# Which share of Cu replaced by Au brings YCu (CsCl type) to the wanted density?

At which share of Cu replaced by Au does the density of YCu (CsCl type) come to 10.68 g/cm³, within 0.20 g/cm³? We run PET-OMAD-S calculations in UPET 0.3.1 to find out. At present the workflow accepts just the settings 0, 33.3, 66.7 and 100 %.

We start at 33.3 % and get 7.81 g/cm³.

Too low so far. To learn which way to go, we add a run at 100 %, which gives 10.63 g/cm³. This falls within the tolerance, which completes the search in two runs.